Biaxial strain in its plane as a means of setting the minimum direct gap of BN (single layer)

The aim is to find the biaxial strain in its plane at which BN (single layer) has a minimum direct gap of 4.662 eV, to within 0.010 eV. Calculations were carried out with PBE in VASP. The setting may take the values 0, +1, +2 and +3 % and no others.

The first run, at +3 %, gives 4.431 eV.

With the first run at the outermost setting and its value too low, only settings on the opposite side are left to consider. The next run, at +2 %, gives 4.507 eV.

From a linear estimate based on the last two runs, about 0.0 % is expected to give the target. The calculation is therefore run at 0 % and returns 4.661 eV.

This result is close enough to the target, within the stated tolerance, and the search ends at this point.